Which of 10 crystals that contain strontium has a Young's modulus of 181 GPa, within 8 GPa? To answer this, the Young's modulus was calculated for one candidate at a time with PBEsol in the unnamed code.

Each candidate's formation energy has been obtained in earlier calculations. The values are summarised in the following table.

| candidate | structure | formation energy (eV/atom) |
|---|---|---|
| BaSrZrPdO6 | F-43m | -2.4624 |
| SrTi2SnO6 | P4/mmm | -2.7681 |
| BaSr2Ti3O9 | P-3m1 | -3.2419 |
| BaSrTi2O6 | Fm-3m | -3.2337 |
| SrLi2CdSb2 | Pmc2_1 | -0.6644 |
| Sr2ScMnO5F | Pmmm | -2.8870 |
| Sr3VO4 | Pm-3m | -2.2980 |
| SrSi2 | R-3m | -0.3558 |
| Sr2Ca2As2O | Imm2 | -1.6825 |
| Sr2ZrHfO6 | P4/mmm | -3.3506 |

Among crystals that contain strontium, a higher formation energy has mostly gone with a lower Young's modulus in earlier results, and the choice of candidates follows this trend. First in line is Sr2ZrHfO6, yielding 247 GPa. As the value is above the target, BaSrZrPdO6 is chosen next for its higher formation energy of -2.4624 eV/atom, and it gives 239 GPa. The value lies above the target. The search therefore moves to Sr3VO4, whose formation energy of -2.2980 eV/atom is higher, and obtains 164 GPa. No crystal meeting the criterion was found. Taken together, the computed results and the search rule place the required formation energy between -2.4624 eV/atom and -2.2980 eV/atom, and none of the candidates not yet computed lies in this window. The nearest value obtained was 164 GPa, for Sr3VO4.